For CaSe (rock salt), the share of Se replaced by O was varied to bring the refractive index to 2.28, within 0.02. Each run was a PBEsol calculation in VASP. The only settings at which runs could be carried out were 0, 25, 50, 75 and 100 %.

The first run, at 0 %, gave 2.42. Since the first run had been at the end of the available settings and its value was too high, the remaining candidates all lay on one side. Running 50 % next gave 2.28. The result was within the tolerance, and the search ended here after two runs.